The task is to find a crystal with a defect formation energy of 3.367 eV, within 0.100 eV, among 10 point defects in crystals that contain manganese. Each candidate is calculated separately with PBE in GPAW.

The maximum shift of a host atom of each candidate has been calculated before. The table that follows reports these results.

| candidate | crystal structure | defect | max. shift of a host atom (Å) |
|---|---|---|---|
| MnGa2S4 | I-4 | Ga vacancy (site 1 of 2), cell of 34 atoms | 0.134 |
| Sc2MnSe4 | spinel | Se vacancy, cell of 27 atoms | 1.996 |
| La2MnFeSi2 | P-4m2 | Mn vacancy, cell of 23 atoms | 0.306 |
| MnGa2Se4 | I-42m | Ga-on-Mn antisite, cell of 28 atoms | 0.058 |
| VMnB4 | Pmmm | Mn vacancy, cell of 23 atoms | 0.056 |
| MnB2 | P6/mmm | B interstitial, cell of 25 atoms | 0.414 |
| MnCr2S4 | spinel | Mn vacancy, cell of 27 atoms | 0.084 |
| MnCO3 | R-3c | C vacancy, cell of 39 atoms | 0.496 |
| MnGa4 | Im-3m | Mn interstitial, cell of 31 atoms | 0.059 |
| MnZnF4 | Cmmm | F vacancy (next to 2 Mn and 1 Zn), cell of 23 atoms | 0.876 |

Among point defects in crystals that contain manganese, a larger maximum shift of a host atom has mostly gone with a higher defect formation energy in earlier results. The search uses this to choose among the candidates.

Starting with the Ga-on-Mn antisite in MnGa2Se4, we obtain 0.177 eV. The next candidate, the F vacancy in MnZnF4, has a larger maximum shift of a host atom of 0.876 Å, since the last result was too low. It gives 4.785 eV. A linear estimate gives a maximum shift of a host atom of about 0.624 Å for the target. Of the candidates left, the C vacancy in MnCO3 lies closest, at 0.496 Å. It gives 3.343 eV. This value is close enough to the target of 3.367 eV. The search among the crystals ends here.